The share of O replaced by S that brings the lattice parameter c of ZnO (wurtzite) to 5.3195 Å ± 0.0500 Å is sought, using r2SCAN in the unnamed plane-wave code. The available settings are limited to 0, 12.5, 50, 75 and 100 %. No other values can be run.

A first calculation at 100 % yields 6.2456 Å. The first run already used a setting at the end of the range, and its value came out too high. That leaves only the settings on one side of it, so the next run uses 75 %. It gives 5.9846 Å. A straight-line estimate gives about 11 %. The nearest setting, 12.5 %, yields 5.3367 Å. The target is met within the tolerance, which ends the search.